### Screening crystals that contain oxygen for a target minimum direct gap

Here the candidates are 11 crystals that contain oxygen, and the target is a minimum direct gap of 5.6 eV within 0.1 eV. We compute it with G0W0@PBE in VASP for one crystal at a time. The crystal structures had been relaxed with PBEsol before these calculations. Below is the mean atomic mass of each candidate, known before the search starts.

```
candidate         structure  mean atomic mass (u)
YNbO4                  P2/c                  41.0
Bi2SeO2              I4/mmm                 105.8
MgSiO3                  R-3                  20.1
Mg3ZnO4               Pm-3m                  25.3
Ge2SnO6                  C2                  40.0
CaHfO3     cubic perovskite                  53.3
ZrTiGe2O6              P4mm                  38.0
ScGaIn2O6                R3                  44.0
Hf3TiO8               P-4m2                  59.3
LaAlPbO4               I4mm                  62.4
NaHO                 P2_1/m                  13.3
```

In earlier work on crystals that contain oxygen, crystals with a higher mean atomic mass mostly had a smaller minimum direct gap. We rely on this trend, within crystals that contain oxygen, to pick the next candidate.

We start with Hf3TiO8 and obtain 4.0 eV. As the value falls short of the target, the next candidate is chosen with a lower mean atomic mass. This is ZrTiGe2O6 (38.0 u), which yields 3.4 eV. The result for ZrTiGe2O6 moved away from the target, against the rule of thumb. So the mean atomic mass is not all that counts, and we continue the search. With the value too low, the next choice is NaHO, which has a lower mean atomic mass of 13.3 u and gives 5.9 eV. The linear estimate through the last two points is a mean atomic mass of about 16.3 u. We calculate MgSiO3, whose mean atomic mass of 20.1 u is closest, and get 8.9 eV. The value for MgSiO3 departs from the target, contrary to the guide. The mean atomic mass is evidently not the only thing that matters, so we keep searching. Since the value is above the target, a candidate with a higher mean atomic mass is chosen: Mg3ZnO4, at 25.3 u. Its result is 5.5 eV. That makes it the crystal we set out to find.